Calculations with VASP at the PBEsol level were used to find the share of Si replaced by Sn for which the lattice parameter c of Si3N4 (P6_3/m) lies within 0.030 Å of 3.334 Å. I could run the calculations only at the following settings: 0, 16.7, 66.7, 83.3 and 100 %.

I began at 0 %, which gave 2.911 Å. Since the first result, taken at the outermost setting, was too low, only one direction was left to explore. The next run used 16.7 % and returned 2.989 Å.

From a straight line through the previous two runs, I estimated about 91 %. The nearest setting available was 83.3 %, where the value came out as 3.333 Å. This falls within the tolerance, and the search was complete.